### Finding the strain along [001] under uniaxial stress that sets the band gap of Si3SnO8 (P2/m)

This search finds the strain along [001] under uniaxial stress for which the band gap of Si3SnO8 (P2/m) equals 3.854 eV within 0.009 eV. Calculations: r2SCAN, VASP. The available settings are -1.5, -0.75, 0, +0.75 and +1.5 %. No other settings can be run.

A first calculation at 0 % returns 3.915 eV. That is too high. We need a second point to see the trend and choose -1.5 %. The result is 4.017 eV. A straight line through the last two runs reaches the target near +0.90 %. The closest available setting is +0.75 %, which gives 3.870 eV. That is closer, but not there yet. Going further, to +1.5 %, gives 3.827 eV. Between +0.75 % and +1.5 % there is no further setting to try. Their results enclose the target of 3.854 eV, yet neither meets the tolerance. The best is +0.75 %, at 3.870 eV. A linear estimate puts the target at about +1.03 %.